This search finds the pressure for which the volume per atom of YS (rock salt) equals 19.806 Å³ within 0.050 Å³. Calculations: PBEsol, VASP. The available settings are 0, 1.5, 3, 4.5 and 6 GPa. No other settings can be run.

The first run, at 0 GPa, gives 20.323 Å³. The value so far is too high. Since pressure lowers the volume per atom, the next setting is 1.5 GPa. It gives 20.039 Å³.

The linear estimate is about 2.7 GPa. We use 3 GPa, the nearest setting, and obtain 19.775 Å³. The value is close enough. The search ends after three runs.